**Tuning of the uniaxial stress of NaBiO2 (C2/c) by strain along [001] under uniaxial stress**

At which strain along [001] under uniaxial stress does the uniaxial stress of NaBiO2 (C2/c) come to 1.8 GPa, within 0.2 GPa? This is answered by PBE+D4 calculations carried out in CP2K 2026.2. The settings available for runs are limited to -1.5, -0.75, +0.75 and +1.5 %.

The calculation at -0.75 % yields -0.9 GPa.
It is known that more stretching needs more tensile stress. With the current value too low, +1.5 % was therefore chosen next, and 1.8 GPa was obtained.
This result lies within the tolerance of the target value, so no further runs were made.